A search among crystals that contain arsenic for a given minimum direct gap

The goal is a minimum direct gap of 0.248 eV, within 0.060 eV, among 8 crystals that contain arsenic. The candidates are calculated one by one with revPBE+D3(BJ) in CP2K. The geometries were taken from an earlier relaxation with PBE.

For guidance, the table below gives the known mean atomic mass of each candidate.

```
candidate  structure  mean atomic mass (u)
Ga5As2P3         R3m                    59
Sb2AsPO10         C2                    36
AlGa2BAs4         Pm                    60
Al5As2P3         R3m                    38
AlInAsP         Pmm2                    62
Ga2AsP           R3m                    61
Al2AsP           R3m                    40
In5AsP4        I-4m2                    77
```

The choice is guided by a pattern seen in earlier results for crystals that contain arsenic: a higher mean atomic mass mostly comes with a smaller minimum direct gap.

A first calculation for Al2AsP gives a minimum direct gap of 2.118 eV. The target lies below this value. The next crystal should have a higher mean atomic mass, and In5AsP4, at 77 u, is chosen. Its result is 0.243 eV. Since the result agrees with the target value, 0.248 eV, within the tolerance, this is the crystal we wanted.